The aim here is a volume per atom of 29.46 Å³ for Sn3Te2Se (P-3m1), to within 0.01 Å³, by adjusting the strain along [0001] under uniaxial stress. Each trial is a calculation with PBEsol in VASP. The calculations can only be carried out at a fixed set of settings, namely -1, -0.5, 0, +0.5 and +1 %.

Starting at −1 %, the calculation returns 29.31 Å³. It is known that stretching a crystal usually gives it more volume. Because the result obtained so far is too low, the next run uses −0.5 %, and it yields 29.36 Å³. If the result changed in a straight line, the target would lie at about +0.50 %. The run at +0.5 %, the nearest available setting, gives 29.46 Å³. With this, the target of 29.46 Å³ is met within the tolerance, and no further runs are needed.

The table below lists every run described above, in the order in which it was carried out.

```
strain (%)  volume per atom (Å³)
−1                         29.31
−0.5                       29.36
0.5                        29.46
```